The question here is at which isotropic strain the volume per atom of WSe2 (P6_3/mmc) reaches 19.3 Å³, within 0.1 Å³, and we answer it with PBEsol calculations in the unnamed code. Runs are only possible at the following settings: 0, +0.6, +1.2, +1.8, +2.4 and +3 %.

The search begins at +1.8 %, where the value is 19.7 Å³. Our current value is too high. Physics points the way here: a stretched lattice has more volume per atom. Following that, we moved to +1.2 % and obtained 19.4 Å³. That is close enough to the target of 19.3 Å³, and no further runs are needed.